We look for a band gap of 1.2 eV, within 0.1 eV, among 14 crystals that contain lithium, calculating one candidate at a time with PBEsol+D3 in GPAW. The table below lists the mean nearest-neighbour distance of every candidate, taken from earlier calculations.

| candidate | structure | mean nearest-neighbour distance (Å) |
|---|---|---|
| LiSe2ClO2 | Imm2 | 1.8364 |
| LiAlS2 | P-4m2 | 2.3180 |
| LiMgAs | half-Heusler | 2.6433 |
| Li3Bi | P6_3/mmc | 2.7018 |
| LiBr | wurtzite | 2.4859 |
| Li2Mg2BiAs | P-4m2 | 2.7272 |
| LiMgBi | half-Heusler | 2.8971 |
| Li3P | P6_3/mmc | 2.4333 |
| Li4Mg4BiAs3 | P-43m | 2.6864 |
| CaLi2GeO4 | I-42m | 1.8994 |
| Li3Al2GaS6 | C2 | 2.3219 |
| Li4Mg4Bi3As | P-43m | 2.7704 |
| Li3As | P6_3/mmc | 2.4984 |
| LiGaS2 | R3m | 2.3773 |

We can use a trend from earlier results: in crystals that contain lithium, a larger mean nearest-neighbour distance usually comes with a smaller band gap. The first candidate is LiBr, with a band gap of 4.8 eV. Too high. We pick a crystal with a larger mean nearest-neighbour distance, LiMgBi (2.8971 Å), and get 0.7 eV. From the last two results, a linear estimate gives a mean nearest-neighbour distance of about 2.8470 Å. We take Li4Mg4Bi3As, the nearest remaining crystal at 2.7704 Å, and get 0.6 eV. Li4Mg4Bi3As does not follow the rule of thumb, since its result is further from the target. So mean nearest-neighbour distance is only a rough guide, and the search continues. Since the value is too low, the next candidate has a smaller mean nearest-neighbour distance: LiMgAs with 2.6433 Å, giving 1.2 eV. This is the crystal we were looking for.